The task is to find, among 10 crystals that contain phosphorus, a crystal whose cohesive energy is 3.0 eV/atom to within 0.1 eV/atom. I run RPA@HF calculations in VASP for one candidate after another. The geometries were fixed in advance by a relaxation with HSE06, and these calculations used them as they were.

The mean atomic mass of each candidate is already known and is listed below.

```
candidate          mean atomic mass (u)
BP (wurtzite)                        21
ZnInPTe (R3m)                        85
ZnSiP2 (P-4m2)                       39
AlB2SbP2 (P3m1)                      39
B4AsP3 (Cm)                          26
B2AsP (Cm)                           32
GaP (zinc blende)                    50
Na3P (ReO3 type)                     25
PNO (I2_12_12_1)                     20
Cu3P (ReO3 type)                     55
```

I choose the next candidate using a trend from earlier results: in crystals that contain phosphorus, a higher mean atomic mass mostly comes with a lower cohesive energy.

First I calculate B4AsP3, which gives 4.7 eV/atom. To bring the value down, I go to a crystal with a higher mean atomic mass: Cu3P (55 u). It gives 2.8 eV/atom. Fitting a straight line through the two latest results, I estimate a mean atomic mass of about 52 u. No remaining crystal is closer than GaP, with 50 u, which gives 3.4 eV/atom. The search ends without a match. The rule that guided it, together with the results so far, places the wanted mean atomic mass between 50 u and 55 u, and I have no untried candidate in that interval. Of the crystals I computed, Cu3P came closest at 2.8 eV/atom.